# Among films with (10-10) faces: which crystal has the electron affinity we need

Which of 9 films with (10-10) faces has an electron affinity of 3.6 eV, within 0.1 eV? We calculate the electron affinity with HSE06@PBE in GPAW, one candidate at a time. Before these calculations, the structures had been relaxed with r2SCAN. Earlier calculations give the band gap of each candidate. Here they are.

| candidate | crystal structure | film | band gap (eV) |
|---|---|---|---|
| Cd3TeSe2(10-10) | P6_3mc | 7.6 Å | 1.758 |
| CsCdBr3(10-10) | P6_3/mmc | 19.8 Å | 4.104 |
| Ga2InP3(10-10) | P6_3mc | 3.4 Å | 2.768 |
| SiC(10-10) | wurtzite | 13.4 Å, H-capped | 3.584 |
| BeS(10-10) | wurtzite | 8.9 Å | 4.615 |
| ZnS(10-10) | P6_3mc | 7.7 Å | 2.064 |
| GaP(10-10) | wurtzite | 13.3 Å | 2.020 |
| LaYO3(10-10) | R32 | 3.5 Å | 4.581 |
| AlP(10-10) | wurtzite | 6.7 Å | 2.666 |

We can lean on earlier results for films with (10-10) faces. In those, crystals with a larger band gap mostly had a smaller electron affinity. The choice follows this trend.

First candidate: BeS(10-10). Its electron affinity is 2.4 eV. This is too low, so we go to a crystal with a smaller band gap. That is Ga2InP3(10-10), with 2.768 eV. Its result is 3.0 eV. That is too low. So next we pick a crystal with a smaller band gap: GaP(10-10), at 2.020 eV. It gives 3.6 eV. It meets the target within the tolerance. We have found our crystal.